# Screening crystals of space group I-4m2 for a crystal with a given volume per atom

Which of 15 crystals of space group I-4m2 has a volume per atom of 14.5 Å³, within 0.9 Å³? We answer this by calculating candidates one by one with SevenNet-l3i5 in SevenNet. Below we list the mean atomic mass of all candidates, which is already known.

| candidate | mean atomic mass (u) |
|---|---|
| Cd5Te4Se | 115 |
| Si2Ge3Pb | 80 |
| Y2VPO8 | 32 |
| HfTaNiSi2 | 95 |
| Na5SrCaP3 | 34 |
| LuNbSiGeO8 | 41 |
| HfVNiSi2 | 69 |
| TlAgTe2 | 142 |
| Sc3Ti2N3O4 | 28 |
| GdPdRuSi2 | 84 |
| ErNbO4 | 54 |
| TaAlSi2O8 | 33 |
| In3SbAs2 | 103 |
| WMoN | 98 |
| CdHg2Te2Se | 141 |

Since earlier results for crystals of space group I-4m2 show that a higher mean atomic mass mostly goes with a larger volume per atom, this trend serves as a guide in the search. The first candidate is In3SbAs2, and its volume per atom comes out as 31.9 Å³. Since the result is too high, we move to Sc3Ti2N3O4, whose mean atomic mass of 28 u is lower. Its result is 11.4 Å³. Following a straight line through the previous two results leads to a mean atomic mass of about 39 u, so the next candidate is LuNbSiGeO8, at 41 u. It gives 11.6 Å³. Being below the target, this points to a higher mean atomic mass, so we try ErNbO4 at 54 u. It yields 15.0 Å³. The result agrees with 14.5 Å³ within the tolerance, so this is the crystal that was sought.